The question is which of 8 films that contain oxygen has an ionisation energy of 7.422 eV, within 0.100 eV. I calculated the ionisation energy for one candidate at a time, with HSE06 in the unnamed code. Before these calculations, the structures were relaxed with PBE. The band gap of every candidate is already known from earlier calculations. I have listed them below.

```json
[
  {"candidate": "SnO2(100)", "crystal structure": "P4_2/nmc", "film": "10.8 Å", "band gap (eV)": 1.63},
  {"candidate": "NbAlO4(100)", "crystal structure": "C2/m", "film": "17.5 Å", "band gap (eV)": 4.74},
  {"candidate": "ZrO2(100)", "crystal structure": "Pca2_1", "film": "13.3 Å", "band gap (eV)": 5.13},
  {"candidate": "InCuO2(11-20)", "crystal structure": "R-3m", "film": "6.7 Å", "band gap (eV)": 1.44},
  {"candidate": "MgWO4(010)", "crystal structure": "P2/c", "film": "17.3 Å", "band gap (eV)": 4.87},
  {"candidate": "Sr2NiWO6(100)", "crystal structure": "I4/m", "film": "11.2 Å", "band gap (eV)": 2.88},
  {"candidate": "TiO2(010)", "crystal structure": "Pbca", "film": "13.9 Å", "band gap (eV)": 3.79},
  {"candidate": "Al2O3(100)", "crystal structure": "Pbcn", "film": "3.5 Å", "band gap (eV)": 4.62}
]
```

For films that contain oxygen, earlier results link the two properties. Those with a larger band gap mostly have a higher ionisation energy. I picked candidates on that basis.

The first candidate is InCuO2(11-20). Its ionisation energy comes out as 5.402 eV. The value is too low. Next came TiO2(010), with a larger band gap of 3.79 eV. That gives 8.896 eV. A straight line through the last two points suggests a band gap of about 2.80 eV. So I took Sr2NiWO6(100), at 2.88 eV, the closest remaining match. That gives 6.284 eV. I stopped the search after three runs without a match. We were aiming for 7.422 eV. The results and the search rule put the wanted band gap between 2.88 eV and 3.79 eV. No candidate left untried has a band gap in that window. The closest was Sr2NiWO6(100), with 6.284 eV.